**Screening crystals that contain boron for a specified elastic constant C11**

Calculations with r2SCAN in the unnamed plane-wave code were used to find, among 12 crystals that contain boron, one whose elastic constant C11 is 691 GPa, within 20 GPa. One candidate was calculated at a time.

The formation energy of each candidate is known from earlier calculations and is listed below.

```
candidate  structure  formation energy (eV/atom)
LuB2C2        P4/mbm                      -0.529
YB2           P6/mmm                      -0.642
GaAg2BSe4        I-4                      -0.335
AlB2Sb2As       P3m1                       0.073
WB          I4_1/amd                      -0.379
B2PN           P-4m2                      -0.331
TiNbB           P3m1                      -0.291
Ti2AlB      P6_3/mmc                      -0.402
GaAg2BTe4        I-4                      -0.098
TiB2          P6/mmm                      -1.121
TiB         I4_1/amd                      -0.869
TaBO4       I4_1/amd                      -2.930
```

Among crystals that contain boron, earlier results indicate that the elastic constant C11 is mostly lower where the formation energy is higher. This served as a guide in the search. The search was started with YB2, which gave 368 GPa. Too low, so the search moved to a lower formation energy, choosing TiB2 at -1.121 eV/atom. It gave 679 GPa. With this value the target of 691 GPa is reached within the tolerance, and this crystal was taken as the answer after two runs.